## Finding the pressure at which CsLaCl4 (R-3m) reaches a target mean nearest-neighbour distance

Exercise: at which pressure does the mean nearest-neighbour distance of CsLaCl4 (R-3m) reach 2.8579 Å, within 0.0060 Å? Calculations with PBE in GPAW answer this. The search is restricted to 0, 1.5, 3, 4.5 and 6 GPa, since no other settings can be run.

We begin at 0 GPa and obtain 2.9692 Å. So far the result is too high, and pressure usually brings the atoms closer together. This points to 3 GPa, which gives 2.9013 Å. The last two runs, joined by a straight line, meet the target at about 4.9 GPa. At 4.5 GPa, the nearest setting, the result is 2.8763 Å. By a straight line through the last two runs, the target lies at about 5.6 GPa. Running 6 GPa, the closest available, yields 2.8548 Å. Close enough to 2.8579 Å, within the tolerance. Done.